Using GPAW with r2SCAN, we search for the biaxial strain in the (010) plane at which AlGaIn6S8 (Amm2) reaches a strain normal to the plane of -2.34 %, within 0.30 %. Calculations are available only at the following settings: -2.4, -1.2, +1.2 and +2.4 %.

The first run, at +1.2 %, gives -1.31 %.

The value so far is too high. Since a crystal that is stretched in a plane usually gets thinner across it, the next setting should lie on the side this indicates, so we try +2.4 %. It gives -2.54 %. With this, the target of -2.34 % is met within the tolerance, and the search is complete.